The aim is to identify which of 11 crystals of space group Pmm2 that contain platinum has a mean nearest-neighbour distance of 2.547 Å within 0.009 Å. Candidates are calculated one after another with PBE in VASP. Known values of the mean atomic mass for the candidates are collected in the table below.

<table>
<tr><th>candidate</th><th>mean atomic mass (u)</th></tr>
<tr><td>TaNbPtRu5</td><td>121.79</td></tr>
<tr><td>Cd3Pt3Sn2</td><td>144.99</td></tr>
<tr><td>PtIrW2</td><td>188.75</td></tr>
<tr><td>Al2Cd3Pt3</td><td>122.05</td></tr>
<tr><td>In2Cd3Pt3</td><td>144.01</td></tr>
<tr><td>KYPt2As2</td><td>111.33</td></tr>
<tr><td>PtIr2RuSi8</td><td>75.44</td></tr>
<tr><td>Pt2SiGe</td><td>122.72</td></tr>
<tr><td>Co4NiCu5Pt2</td><td>83.53</td></tr>
<tr><td>Zn3Pt3SnSb</td><td>127.73</td></tr>
<tr><td>Ga2Cd3Pt3</td><td>132.74</td></tr>
</table>

Earlier results for crystals of space group Pmm2 that contain platinum show that those with a higher mean atomic mass mostly have a larger mean nearest-neighbour distance. This is used to guide the choice of candidates.

The first candidate is In2Cd3Pt3, for which a mean nearest-neighbour distance of 2.855 Å is obtained. A lower mean atomic mass is sought in the next candidate because the last result lies above the target. This leads to PtIr2RuSi8, with 75.44 u, which gives 2.454 Å. From the last two results, a linear estimate points to a mean atomic mass of roughly 91.34 u. Among those left, Co4NiCu5Pt2 is closest with 83.53 u. It returns 2.522 Å. This result is below the target, so a crystal with a higher mean atomic mass is taken next: KYPt2As2, whose mean atomic mass is 111.33 u. It gives 2.695 Å. The search was ended at this stage. According to the guiding rule and the values computed so far, a mean atomic mass between 83.53 u and 111.33 u would be required. None of the untried candidates has a mean atomic mass in that range. The closest value, 2.522 Å, was obtained for Co4NiCu5Pt2.